I sought the biaxial strain in the (001) plane at which the mean nearest-neighbour distance of MnFe3B4 (Pm) reaches 1.951 Å within 0.002 Å, using PBEsol calculations in GPAW 26.7.0. Calculations can be carried out only at the following settings: -2, -1, 0, +1 and +2 %.

The first run, at 0 %, gave 1.961 Å.

The value obtained so far was too high. Since stretching a crystal usually moves its atoms apart, I chose −1 % as the next setting, which gave 1.952 Å.

This lies within the tolerance around the target of 1.951 Å, so I ended the search after two runs.